Screening crystals that contain sulfur for a target quasiparticle mass enhancement

The workflow calculates the quasiparticle mass enhancement of 12 crystals that contain sulfur, one at a time. It stops when a result lies within 0.040 of 1.879. The calculations use PBEsol+DMFT in w2dynamics. The crystal structures were relaxed beforehand with rVV10. DMFT describes the paramagnet at 600 K. Each candidate has a maximum lasting d-shell moment from earlier calculations. These values are collected in the following table.

| candidate | max. lasting moment of a d shell (μB) |
|---|---|
| HfVSe2S2 (P3m1) | 1.1 |
| MoS3 (Cmcm) | 0.1 |
| VPt2S6 (C2/m) | 1.1 |
| NbPt2S6 (C2/m) | 0.5 |
| Ga2CuS4 (P-3m1) | 0.1 |
| HfVS4 (P-3m1) | 0.9 |
| ZrVS4 (P-3m1) | 0.9 |
| VSnS4 (P-3m1) | 1.0 |
| VS2 (P6_3mc) | 0.4 |
| HfVSe2S2 (P-3m1) | 1.1 |
| TiVS4 (P-3m1) | 0.6 |
| MoS2 (P6_3mc) | 0.1 |

In earlier results for crystals that contain sulfur, the maximum lasting d-shell moment and the quasiparticle mass enhancement mostly rise together. Candidates with a larger maximum lasting d-shell moment are therefore expected to have a larger quasiparticle mass enhancement. This guides the choice.

The first candidate is VS2. Its quasiparticle mass enhancement comes out as 1.429.

Since the value is too low, the next crystal needs a larger maximum lasting d-shell moment. HfVS4 has a maximum lasting d-shell moment of 0.9 μB. Its calculated value is 1.800.

The last two results define a straight line in maximum lasting d-shell moment. This line meets the target near 1.0 μB. VSnS4 is nearest to that, at 1.0 μB, and gives 1.883.

The sought crystal has been found. No further candidates are checked.